Among 16 films with (010) faces that contain phosphorus, one is wanted with a surface energy of 0.65 J/m², give or take 0.04 J/m². The surface energy comes from PBEsol calculations in VASP 6.6.1, run for one candidate at a time. The table below lists the mean nearest-neighbour distance of each candidate, taken from earlier calculations.

| candidate | crystal structure | film | mean nearest-neighbour distance (Å) |
|---|---|---|---|
| MoP2(010) | Cmc2_1 | 22.3 Å | 2.265 |
| CoReP(010) | Pnma | 3.8 Å | 2.213 |
| Pd3P(010) | Pnma | 7.4 Å | 2.281 |
| Al5SbAs2P2(010) | Imm2 | 8.1 Å | 2.415 |
| In4SbAsP2(010) | Cm | 6.4 Å | 2.584 |
| Al2GaAsP2(010) | Imm2 | 11.7 Å | 2.363 |
| Al4SbAs2P(010) | Cm | 8.1 Å | 2.424 |
| Al3Ga2As3P2(010) | Cm | 5.9 Å | 2.377 |
| Al2In3As3P2(010) | Cm | 6.2 Å | 2.442 |
| Al2In2As3P(010) | Cm | 10.3 Å | 2.449 |
| GaIn2P3(010) | Imm2 | 12.1 Å | 2.423 |
| GaIn3As2P2(010) | Cm | 4.2 Å | 2.433 |
| AlIn2AsP2(010) | Cm | 6.2 Å | 2.434 |
| GaIn2As2P(010) | Cm | 6.2 Å | 2.455 |
| Al6SbAs3P2(010) | Cm | 12.1 Å | 2.409 |
| Ga2In3AsP4(010) | Imm2 | 8.1 Å | 2.437 |

For films with (010) faces that contain phosphorus, earlier results point to a simple pattern: the mean nearest-neighbour distance and the surface energy tend to move in opposite directions. A larger mean nearest-neighbour distance mostly means a lower surface energy, and the choice follows from that.

Starting with Pd3P(010), the calculation gives 1.49 J/m². Too high. Moving to a larger mean nearest-neighbour distance, the next choice is AlIn2AsP2(010) (2.434 Å), which yields 0.76 J/m². The last two results, joined by a straight line, suggest a mean nearest-neighbour distance of about 2.457 Å. Next is therefore GaIn2As2P(010), at 2.455 Å, the nearest remaining candidate, giving 0.66 J/m². So this is the crystal in question, and the search stops after three runs.